Out of 11 crystals that contain gallium, we want the one with a volume per atom of 11.914 Å³, give or take 0.500 Å³. Each candidate gets its own PET-OMat-S run in UPET.

Here's the mean atomic mass of each candidate. That part is known already.

| candidate | structure | mean atomic mass (u) |
|---|---|---|
| GaIn2N3 | P3m1 | 56.9 |
| Ga2AsP | I-42d | 61.3 |
| GaBSbP | I2_12_12_1 | 58.3 |
| Al3Ga3As2N4 | Cm | 41.3 |
| Ga3InN4 | P6_3mc | 47.5 |
| GaCu6Bi | Pmm2 | 82.5 |
| Ga2In3P5 | R3m | 63.9 |
| AlGa2InP4 | Cm | 50.6 |
| ScGa3O6 | Cm | 35.0 |
| Al2GaCu2 | P3m1 | 50.2 |
| Ga7Sb4P3 | R3m | 76.3 |

In crystals that contain gallium, earlier results link the two. A higher mean atomic mass mostly means a larger volume per atom. We let that steer the choice. For GaBSbP, the volume per atom is 19.311 Å³. That's our starting point. The value is too high, so we move to a lower mean atomic mass. We take ScGa3O6 (35.0 u) and get 11.086 Å³. From the last two points, a straight line gives a mean atomic mass of roughly 37.3 u. Al3Ga3As2N4 is closest among the rest, at 41.3 u. We get 14.550 Å³. That was three runs in total. Put the results next to the search rule and we get a window for the mean atomic mass, from 35.0 u to 41.3 u. None of the untried crystals fits in that window. The nearest value we saw was for ScGa3O6: 11.086 Å³.